Choosing among crystals that contain europium by density

We have 10 crystals that contain europium. We look for one with a density of 3.539 g/cm³, within 0.200 g/cm³. Each candidate is calculated separately with PBE, using VASP. Each candidate comes with a known mean atomic mass, shown in the table.

| candidate | mean atomic mass (u) |
|---|---|
| EuCuP (P6_3/mmc) | 82 |
| EuHfTiPbO6 (F-43m) | 68 |
| EuSiN2 (P3m1) | 52 |
| EuPbS2 (R-3m) | 106 |
| SrEuAl8 (Cmmm) | 46 |
| CaEuAl8 (Cmmm) | 41 |
| Eu2O3 (P-3m1) | 70 |
| EuS (rock salt) | 92 |
| BaEuAl8 (Cmmm) | 51 |
| EuAgO2 (R-3m) | 73 |

To choose, we look at earlier results for crystals that contain europium. There, a higher density mostly goes with a higher mean atomic mass.

First we calculate EuSiN2. This gives 6.149 g/cm³. Too high. We move to a lower mean atomic mass and choose CaEuAl8 (41 u). This gives 3.202 g/cm³. By a linear estimate, the target needs a mean atomic mass of about 42 u. The nearest crystal left is SrEuAl8, with 46 u. Its value is 3.477 g/cm³. So this is the crystal we wanted. The search took three runs.